**Finding a crystal with the right band gap among crystals of space group Cm**

Using TPSS in VASP, we calculate the band gap of one candidate at a time, looking among 12 crystals of space group Cm for one that gives 4.4 eV within 0.1 eV. Before these calculations, the crystal structures had been relaxed with a different method, PBEsol. We already have the mean atomic mass for all the candidates, as listed here.

```
candidate	mean atomic mass (u)
YSc3AlInN6	37
Si2Ge2Sn	64
Ge3SnS4	58
Au4Pb2SbAsP2	146
AlGa3O6	33
NbVO5	32
Sc3AlIn2N6	40
Ge4SnTe5	105
LaAs3O8	41
LaP3O8	30
Ge3PbSe4	93
YSc3GaN5	36
```

Among crystals of space group Cm, earlier results show that the band gap is mostly smaller when the mean atomic mass is higher. This guides our choice of candidate. Our first calculation is for LaAs3O8, with a result of 2.1 eV. To bring the value up toward the target, we try LaP3O8, with a lower mean atomic mass of 30 u. The result is 4.4 eV. We are now close enough to the target of 4.4 eV, and this crystal is the one we wanted.